### Finding the share of Si replaced by Cd that gives CoSi2 (fluorite) the wanted lattice parameter a

For CoSi2 (fluorite), we search for the share of Si replaced by Cd that gives a lattice parameter a of 5.371 Å, within 0.010 Å. Each run uses r2SCAN in VASP 6.6.1. We can run the calculations only at 0, 6.25, 12.5 and 25 %.

At 12.5 %, the first calculation yields 5.432 Å.
This is too high, and one run does not show which way to go, so we try 25 % next. It gives 5.550 Å.
A straight line through the last two points meets the target at roughly 6.0 %. At 6.25 %, the nearest setting, we get 5.374 Å.
This lies within the tolerance, so the search stops here after three runs.